# Selecting among scandium-doped crystals by maximum gap near the Fermi level

Among 10 scandium-doped crystals, the search looks for one with a maximum gap near the Fermi level of 1.37 eV, within 0.10 eV. Each candidate is calculated separately with PBEsol in the unnamed plane-wave code. The following table lists the distance to the site's neighbours for each candidate, taken from earlier calculations.

<table>
<tr><th>candidate</th><th>crystal structure</th><th>defect</th><th>mean distance to neighbours (Å)</th></tr>
<tr><td>YTaO4</td><td>P2/c</td><td>Sc-doped, cell of 24 atoms</td><td>2.3096</td></tr>
<tr><td>GaP</td><td>zinc blende</td><td>Sc-doped, cell of 32 atoms</td><td>2.5076</td></tr>
<tr><td>Cu2ZnSnS4</td><td>I-4</td><td>Sc-doped, cell of 32 atoms</td><td>2.4388</td></tr>
<tr><td>Ti2GaPt2Sb</td><td>I-42d</td><td>Sc-doped, cell of 24 atoms</td><td>2.9016</td></tr>
<tr><td>ZrHf3O8</td><td>Pmm2</td><td>Sc-doped, cell of 24 atoms</td><td>2.0859</td></tr>
<tr><td>GaSb</td><td>zinc blende</td><td>Sc-doped, cell of 32 atoms</td><td>2.7943</td></tr>
<tr><td>ThSnI6</td><td>P-31c</td><td>Sc-doped, cell of 32 atoms</td><td>2.8633</td></tr>
<tr><td>LuTa2InO8</td><td>P2</td><td>Sc-doped, cell of 48 atoms</td><td>2.1274</td></tr>
<tr><td>ZrSO</td><td>P4/nmm</td><td>Sc-doped, cell of 24 atoms</td><td>2.1512</td></tr>
<tr><td>TiSiC2</td><td>R3m</td><td>Sc-doped, −1% biaxial strain in the (0001) plane, cell of 64 atoms</td><td>2.1359</td></tr>
</table>

In scandium-doped crystals, the maximum gap near the Fermi level is mostly smaller when the distance to the site's neighbours is larger, as earlier results show. The search uses this trend to pick candidates. The first run, for Sc-doped YTaO4, yields a maximum gap near the Fermi level of 4.01 eV. To lower the result, the search moves to a larger distance to the site's neighbours, choosing Sc-doped ThSnI6 (2.8633 Å). Its result is 1.41 eV. The result is close enough to the target, and the search stops at this crystal.